Choice of biaxial strain in the (001) plane for a target Fermi velocity in InAgBi2 (Immm)

We look for the biaxial strain in the (001) plane at which InAgBi2 (Immm) has a Fermi velocity of 8.22 ×10⁵ m/s, within 0.05 ×10⁵ m/s. The runs use MS2 in VASP 6.6.1. The crystal structures had been relaxed with PBE beforehand. The set of settings for which results can be obtained is limited to -2, -1, 0, +1 and +2 %.

The search begins at 0 %, where the value is 8.76 ×10⁵ m/s. Too high, direction unknown. Second run at -2 %: 9.29 ×10⁵ m/s. The linear estimate from the last two runs is about +2.0 %. The next run is at the nearest setting, +2 %, and gives 8.21 ×10⁵ m/s. The deviation from the target 8.22 ×10⁵ m/s is within the tolerance. The search ends here.